Finding a chosen electron affinity among films with (110) faces

Here the question is which of 16 films with (110) faces gives an electron affinity of 5.2 eV. A deviation of 0.1 eV is allowed. The electron affinity is calculated candidate by candidate, using r2SCAN in GPAW 26.7.0. For each candidate, the band gap has already been calculated. The values are collected below.

```
candidate     crystal structure              film  band gap (eV)
LiI(110)              rock salt            10.6 Å          4.234
Ge3C2(110)                 Imm2            11.4 Å          0.290
ZnTe(110)           zinc blende             8.6 Å          2.338
HgS(110)            zinc blende            16.6 Å          0.570
SnPbTe2(110)             P4/mmm            12.7 Å          0.832
BP(110)             zinc blende             9.6 Å          0.725
TiCoSb(110)        half-Heusler            12.5 Å          0.343
ZrHfO4(110)              I4_1/a             5.4 Å          3.331
C(110)                  diamond  18.9 Å, H-capped          2.351
LiGaSe2(110)              I-42d            10.4 Å          2.807
LiMgAs(110)        half-Heusler            11.0 Å          1.874
Cd3SeS2(110)             Cmc2_1             6.3 Å          2.322
H4BrN(110)                P-43m            14.0 Å          4.396
Ta2O5(110)                 C2/c             9.1 Å          3.473
CaSe(110)             rock salt             8.3 Å          2.497
SrCaPCl(110)             P4/mmm             9.1 Å          1.184
```

Earlier results cover films with (110) faces. In them, the electron affinity is mostly smaller where the band gap is larger. This helps decide which candidate to try. First comes LiI(110). Its result is 1.8 eV. That is too low. So the next crystal should have a smaller band gap. The choice is BP(110), with a band gap of 0.725 eV. It gives 5.0 eV. The last two results define a straight line. That line meets the target at a band gap near 0.506 eV. So HgS(110) is next, at 0.570 eV. It yields 5.2 eV. This is the crystal we were looking for.